At what thickness of a film with (101) faces does the mean nearest-neighbour distance of TiO2 (I4_1/amd) come to 1.847 Å (within 0.002 Å)? To find out, we ran PBEsol calculations in the unnamed code. The available settings are 3.5, 7, 10.5 and 14 Å, and no others can be run.

The first run, at 10.5 Å, gives 1.860 Å. The value is too high, but one run does not show the direction. We try 3.5 Å next and get 1.829 Å.

We now know the target is somewhere between 3.5 Å and 10.5 Å. A run at 7 Å gives 1.848 Å. The target of 1.847 Å is met within the tolerance, and the search ends here.

All runs mentioned so far are listed below in the order they were carried out.

\begin{tabular}{lr}
\hline
thickness (Å) & mean nearest-neighbour distance (Å) \\
\hline
10.5 & 1.860 \\
3.5 & 1.829 \\
7 & 1.848 \\
\hline
\end{tabular}